Finding the wanted band gap among crystals of four elements

The question is which of 11 crystals of four elements has a band gap of 2.978 eV, within 0.100 eV. I calculate the band gap with PBEsol in CP2K 2026.2, one candidate at a time. The structures come from an earlier relaxation with PBE, not with the method used here.

I start from the known mean atomic mass of the candidates, listed here.

<table>
<tr><th>candidate</th><th>mean atomic mass (u)</th></tr>
<tr><td>TiCrAlC (P-3m1)</td><td>34.71</td></tr>
<tr><td>CdCo4HgO8 (F-43m)</td><td>48.34</td></tr>
<tr><td>LuAl2BiO6 (R3)</td><td>53.39</td></tr>
<tr><td>TiTa2CrN4 (P3m1)</td><td>64.72</td></tr>
<tr><td>GaIn2BP4 (Pm)</td><td>54.26</td></tr>
<tr><td>KNaBr2F8 (I422)</td><td>31.16</td></tr>
<tr><td>TaVSiC (R3m)</td><td>68.00</td></tr>
<tr><td>LiNb2HO6 (R3)</td><td>28.98</td></tr>
<tr><td>Al2NiAgRu (I4mm)</td><td>64.32</td></tr>
<tr><td>GePbB2O6 (R-3)</td><td>39.74</td></tr>
<tr><td>Sc2SiGeO7 (Cm)</td><td>27.51</td></tr>
</table>

Among crystals of four elements, a higher mean atomic mass mostly goes with a smaller band gap, according to earlier results. That guides which candidate I try.

1. I start with TiTa2CrN4, which gives 0.000 eV.
2. That is too low, so I take a crystal with a lower mean atomic mass next: TiCrAlC, whose mean atomic mass is 34.71 u. It gives 0.000 eV.
3. The value is too low. Next is Sc2SiGeO7, with a lower mean atomic mass of 27.51 u, and it gives 4.279 eV.
4. The linear estimate from the last two results points to a mean atomic mass of about 29.70 u. LiNb2HO6 is nearest among those left, with 28.98 u, and comes out at 3.018 eV.

This lies within the tolerance, so the search ends with this crystal after four runs.